Calculations with rSCAN in GPAW are run on one candidate at a time to find which of 13 crystals that contain nitrogen has a minimum direct gap of 2.2 eV, within 0.1 eV. Structural relaxation was done in a separate, earlier step with PBEsol, and the values here were computed on the resulting structures. The known mean atomic masses of the candidates are given in the table that follows.

```
candidate  structure  mean atomic mass (u)
TaNbN2            Pc                 75.47
AlIn2N3         P3m1                 49.77
Ga3AsN4         P3m1                 42.51
ScGaN2           R3m                 35.67
AlGa2BN4       P-42m                 29.16
NaTaN2          R-3m                 57.99
GaAlN2            Cm                 31.18
Al2GaInN4      P-42m                 36.82
Sc5AlN6        P-6m2                 27.98
MgGeN2           R3m                 31.24
ScAlN2          P3m1                 24.99
InAlN2           R3m                 42.45
Al2GaN3         P3m1                 27.62
```

Earlier results for crystals that contain nitrogen show that those with a higher mean atomic mass mostly have a smaller minimum direct gap, and this guided the choice of candidates. The search starts with TaNbN2, whose minimum direct gap comes out at 1.1 eV. Being below the target, this calls for a lower mean atomic mass. The next candidate is therefore NaTaN2, whose mean atomic mass of 57.99 u leads to 2.2 eV. With 2.2 eV, NaTaN2 meets the target of 2.2 eV after two runs.